## The elastic constant C12 of crystals of space group P-6m2 that contain carbon: a screening for a specified value

The question is which of 12 crystals of space group P-6m2 that contain carbon has an elastic constant C12 of 76 GPa, within 4 GPa. The elastic constant C12 is calculated for one candidate at a time with PET-OMat-S in UPET. Values of the volume per atom from earlier calculations are available for all candidates and are collected below.

```
candidate	volume per atom (Å³)
HfAlWC	14.78
Ta2NbCN2	11.19
V6AlSiC4	10.83
Zr5C2N3	12.89
TiNb3C2N2	10.84
Ta2WCN2	10.93
ZrTaInC	17.02
ZrNbC2	12.65
Ta2MoCN2	10.85
Ta2CrCN2	10.29
Ta6AlSiC4	13.18
HfTiAl3C4	11.38
```

Among crystals of space group P-6m2 that contain carbon, earlier results indicate that a larger volume per atom mostly goes with a lower elastic constant C12. The search uses this as a guide.

Beginning with V6AlSiC4, the calculation yields an elastic constant C12 of 82 GPa. As the value is too high, a candidate with a larger volume per atom is selected, namely Ta2NbCN2, with 11.19 Å³. Its result is 166 GPa. The result for Ta2NbCN2 moved away from the target, contrary to the rule of thumb, which shows that the volume per atom is not the only factor. The search continues. As the value is too high, a candidate with a larger volume per atom is selected, namely ZrTaInC, with 17.02 Å³. Its result is 73 GPa. The result matches the target of 76 GPa within the tolerance, so this crystal is the one sought, found after three runs.